Which of 10 crystals of four elements has a longitudinal speed of sound of 8.26 km/s within 0.07 km/s? The longitudinal speed of sound is calculated with SevenNet-0 in SevenNet 0.13.0, one candidate at a time.

From earlier calculations, the candidates have the following mean nearest-neighbour distances.

| candidate | structure | mean nearest-neighbour distance (Å) |
|---|---|---|
| Cd2SiGeO6 | R3 | 1.9123 |
| Hf2GeSnO8 | Pmmm | 1.9946 |
| Zn3CdSeS3 | R3m | 2.4137 |
| Sr2CuTeO6 | I4/m | 2.1008 |
| ScInCdO4 | R3m | 2.1361 |
| AlIn2As2P | I-4m2 | 2.5399 |
| BaSn2PbO6 | P4/mmm | 2.2451 |
| Zr2HfWSi4 | Pm | 2.5829 |
| Li2Ga2S3O | Pc | 2.0781 |
| MgZnSi2O6 | R3 | 1.8273 |

For crystals of four elements, earlier results indicate that the longitudinal speed of sound is mostly lower where the mean nearest-neighbour distance is larger. This guides the choice.

1. For the first candidate, ScInCdO4, the longitudinal speed of sound is 5.66 km/s.
2. Being too low, the result calls for a smaller mean nearest-neighbour distance. Cd2SiGeO6, with 1.9123 Å, gives 5.88 km/s.
3. A smaller mean nearest-neighbour distance should raise the result, so MgZnSi2O6 (1.8273 Å) is calculated next, giving 8.22 km/s.

This crystal matches the target of 8.26 km/s within tolerance and is the one sought, found after three runs.